To find the biaxial strain in the (0001) plane that brings the maximum zone-centre phonon frequency without LO shift of SiGe (R-3m) to 446.66 cm⁻¹ (within 2.00 cm⁻¹), I ran a series of PBE calculations with VASP. Only the following settings are available for the runs: -2, -1, 0, +1 and +2 %.

Starting at +1 %, the run gives 457.45 cm⁻¹. Too high, but a single run doesn't show the trend. A second run at +2 % gives 445.71 cm⁻¹. That meets the target within the tolerance, and the search ends here.